Sought: the biaxial strain in the (0001) plane at which the density of Ba2TiVS6 (P-3m1) reaches 4.082 g/cm³, within 0.007 g/cm³. This is answered by calculations with PET-OMat-S in UPET. No settings other than 0, +0.75, +1.5 and +2.25 % are available for runs.

A first run at 0 % gives 4.132 g/cm³.

The value so far is too high. Since stretching a crystal usually lowers its density, +0.75 % was run next. It gave 4.083 g/cm³.

This is within the tolerance of the target, and the search ends.